Here the question is which of 12 crystals that contain lithium gives a band gap of 2.644 eV. A deviation of 0.100 eV is allowed. The band gap is calculated candidate by candidate, using HSE06 in VASP. The crystal structures were relaxed beforehand with r2SCAN.

For each candidate, the mean atomic mass is known in advance. It is shown below.

```
candidate,mean atomic mass (u)
NaLi2LaP2 (P-3m1),39.62
LiIn5Se8 (F-43m),86.63
Li2ScSbS4 (C2/m),38.60
LiTaS2 (P6_3/mmc),63.00
Li3Sb (P6_3/mmc),35.65
LiTlC (half-Heusler),74.44
Li3Fe3NiO8 (R-3m),25.00
Li2ZnSiS4 (Pmn2_1),29.45
LiNbO3 (R-3),29.57
Li3Cu5O4 (C2),33.55
LiHf2FeO6 (Amm2),51.58
Li2AgSb (F-43m),60.88
```

For crystals that contain lithium, earlier results link two properties. When the mean atomic mass is higher, the band gap is mostly smaller. The search follows this trend.

1. The search begins with Li2ZnSiS4. The band gap is 4.137 eV.
2. The result is above the target. A crystal with a higher mean atomic mass is needed. LiHf2FeO6 has a mean atomic mass of 51.58 u, and it gives 2.581 eV.

This crystal meets the target of 2.644 eV. The search is complete.